Among 9 single layers, a crystal with an effective hole mass of 1.9 mₑ, within 0.1 mₑ, was sought. Candidates were calculated one after another with rVV10 in the unnamed plane-wave code. Earlier calculations had already given the minimum direct gap of every candidate. These values were as follows.

| candidate | minimum direct gap (eV) |
|---|---|
| ScInTe3 | 0.6 |
| MoSe2 | 1.4 |
| GeBiTe3 | 1.1 |
| Al2Se5 | 1.5 |
| Bi2Te3 | 1.0 |
| Tl2O | 1.0 |
| PtSn2Se3S3 | 1.1 |
| WTe2 | 1.0 |
| FeSn2C6N6 | 3.4 |

Among single layers, a larger minimum direct gap had mostly gone with a larger effective hole mass in earlier results, and the candidates were chosen accordingly.

The first candidate, FeSn2C6N6, gave an effective hole mass of 2.9 mₑ. This was too high, so a crystal with a smaller minimum direct gap came next: Al2Se5, with 1.5 eV. It gave 1.9 mₑ. This was the crystal that had been looked for, and the search ended.